The task is to identify, among 9 crystals with the cubic perovskite structure, a crystal whose band gap equals 11.079 eV within 0.300 eV. Calculations are performed with G0W0@LDA in ABINIT for one candidate at a time. The geometries entering the calculations had been obtained earlier by relaxation with PBE. The candidates are listed below together with their mean atomic mass, which is known beforehand.

```
candidate  mean atomic mass (u)
NaTaO3                       50
BaLiF3                       40
CaZrO3                       36
RbHgF3                       69
NaMgF3                       21
CsMgF3                       43
KMgF3                        24
RbMgF3                       33
LiMgF3                       18
```

The choice of candidate follows a trend seen in earlier results for crystals with the cubic perovskite structure: where the mean atomic mass is higher, the band gap is mostly smaller. The calculation for CsMgF3, the first candidate, yields 10.413 eV. This is too low, so the next candidate should have a lower mean atomic mass. We choose BaLiF3, whose mean atomic mass is 40 u, and obtain 10.162 eV. The result for BaLiF3 moved away from the target, contrary to the rule of thumb, so the mean atomic mass is evidently not the only factor. The search continues nonetheless. To raise the value toward the target, a crystal with a lower mean atomic mass is chosen next: RbMgF3, at 33 u, which gives 11.089 eV. The crystal therefore matches the target within the tolerance and is the one the search was looking for.